Locating the biaxial strain in the (110) plane at which Ca2MgGe2Pb (P-4m2) attains a given density

For Ca2MgGe2Pb (P-4m2), the biaxial strain in the (110) plane is sought at which the density equals 4.30 g/cm³ to within 0.02 g/cm³. The calculations employ PBE and were run in the unnamed code. Runs are possible at -2.4, -1.2, 0, +1.2 and +2.4 % and at no other settings.

The initial run was made at −2.4 % and produced 4.53 g/cm³. Because stretching a crystal usually lowers its density, a value that is too high indicates which side of the range to pursue. The run at 0 % was chosen on that basis and yields 4.37 g/cm³. A linear estimate from the last two results places the target at about +1.1 %. The run was made at +1.2 %, the closest setting available, and yielded 4.29 g/cm³. This value agrees with the target of 4.30 g/cm³ within the tolerance, and the search ends here.

A summary of every run described above follows, listed in the order in which the runs were completed.

```
strain (%)  density (g/cm³)
−2.4                   4.53
0                      4.37
1.2                    4.29
```